The aim is to find the pressure at which SnH20Se2C8Cl4 (P2_1/c) has a density of 2.245 g/cm³, within 0.010 g/cm³. Method: r2SCAN+D3(BJ)-ATM in the unnamed plane-wave code. Runs are possible only at the following settings: 0, 0.5, 1 and 2 GPa.

Starting at 0 GPa gives 2.152 g/cm³. The value so far is too low. Since pressure raises the density, the next setting is 1 GPa. It gives 2.312 g/cm³. A linear estimate from the last two runs puts the target near 0.58 GPa. The closest setting, 0.5 GPa, gives 2.242 g/cm³. That result is close enough to 2.245 g/cm³. The search stops after three runs.